Picking one of the crystals that contain zirconium by its density

Out of 12 crystals that contain zirconium, I wanted one whose density came to 4.7 g/cm³ within 0.2 g/cm³. I ran vdW-DF3-opt1 calculations in Quantum ESPRESSO, one candidate after another.

I already had the mean atomic mass for all candidates:

```
candidate  structure  mean atomic mass (u)
ZrCuN2          P3m1                 45.70
ZrS3          P2_1/m                 46.85
ZrSeS           P2/m                 67.42
ZrTaV4         F-43m                 79.32
ZrCdN2          P3m1                 57.91
ZrCoGe2       P4/nmm                 73.85
Zr2Nb4C3       P-3m1                 65.57
ZrZnN2          P3m1                 46.15
ZrNi2Sn     P6_3/mmc                 81.83
MgZrN2          P3m1                 35.89
SrZrO3          R-3c                 45.37
BaSrZr2O6      I-42m                 50.34
```

I relied on a trend seen in earlier results for crystals that contain zirconium: a higher mean atomic mass mostly came with a higher density.

The first candidate was ZrZnN2, and its density came out as 6.3 g/cm³. Too high, so I moved to a lower mean atomic mass and tried MgZrN2, whose mean atomic mass is 35.89 u. The result was 4.7 g/cm³. That was within the tolerance of the target, so this crystal was the one I was looking for.